The question is which of 11 crystals that contain zirconium has a Young's modulus of 117 GPa, within 9 GPa. The Young's modulus is calculated with PET-OMat-S in UPET 0.3.1, one candidate after the other. Earlier calculations provide the formation energy for all candidates, as listed here.

```
candidate    structure  formation energy (eV/atom)
ZrPd5            F-43m                      -0.412
ZrNiPt2Ge4          Pm                      -0.409
Zr2HfTiN4         Pmm2                      -1.716
ZrMn2Ru4Mo        R-3m                      -0.099
Zr2NbRu3Si3       Amm2                      -0.836
ZrWN2             Imm2                      -0.984
Zr2V2SiGe         P4mm                      -0.715
ZrTiAs2          P-6m2                      -1.019
ZrTi6CrC4        P-6m2                      -0.562
Zr5TiN6           Pmmm                      -1.783
Zr3N4            Fd-3m                      -1.604
```

The search relies on a rule for crystals that contain zirconium. From earlier results, those with a higher formation energy mostly show a lower Young's modulus. We start with Zr3N4. It gives 210 GPa. Too high. We pick a candidate with a higher formation energy, ZrTiAs2 (-1.019 eV/atom). The result is 165 GPa. A straight line through the last two results puts the target at a formation energy of about -0.395 eV/atom. Among those left, ZrNiPt2Ge4 comes nearest (-0.409 eV/atom). It gives 66 GPa. The last two results give a linear estimate: a formation energy of about -0.723 eV/atom. Of the candidates left, Zr2V2SiGe is closest, at -0.715 eV/atom. It gives 141 GPa. A straight line through the last two results points to a formation energy of about -0.617 eV/atom. So ZrTi6CrC4, with -0.562 eV/atom, is next. This gives 122 GPa. This is the crystal the search looked for.